The aim is to find the biaxial strain in the (100) plane at which PbTiO3 (P4mm) has a density of 8.139 g/cm³, to within 0.020 g/cm³. Calculations were carried out with PBEsol in VASP. Calculations are available only at -1.5, -0.75, 0, +0.75 and +1.5 %.

The search begins at 0 %, where the result is 7.998 g/cm³.
So far the value is too low. It is known that stretching a crystal usually lowers its density. The search therefore continues with −0.75 %, and the result is 8.071 g/cm³.
A linear estimate from the last two results places the target near −1.45 %, so the next run is made at −1.5 %, yielding 8.149 g/cm³.
The search ends at −1.5 %, where the value of 8.149 g/cm³ meets the target. In total, three runs were needed.